Crystals that contain selenium: looking for a suitable minimum direct gap

To find a crystal with a minimum direct gap of 2.9 eV (within 0.1 eV) among 11 crystals that contain selenium, I ran revTPSS calculations in VASP, one candidate after another. The mean atomic mass of each candidate, which was already available, is shown in the table that follows.

```
candidate   structure  mean atomic mass (u)
Rb2CdSe2O6       R-3m                    49
CdPbSeS           R3m                   108
SnPb4Te4Se        R3m                   154
MgSe        rock salt                    52
WSe3           P4/ncc                   105
HgPb4Te4Se        R3m                   162
Pb4TeSeS2        C2/m                   137
Mg4Se3S           R3m                    46
Pb2SeS         P4/mmm                   131
BeSe         P4_2/mnm                    44
ZnPbTeSe         P3m1                   120
```

I chose candidates with one trend in mind: in earlier results for crystals that contain selenium, those with a higher mean atomic mass tend to have a smaller minimum direct gap.

1. WSe3 was calculated first and gave a minimum direct gap of 0.6 eV.
2. Too low, so I moved to a crystal with a lower mean atomic mass, namely BeSe (44 u), which gave 3.6 eV.
3. Fitting a straight line to the last two results gives a mean atomic mass of 58 u or so for the target. Among the rest, MgSe is closest at 52 u, and its value came to 2.9 eV.

So this is the crystal in question, and the search ended after three runs.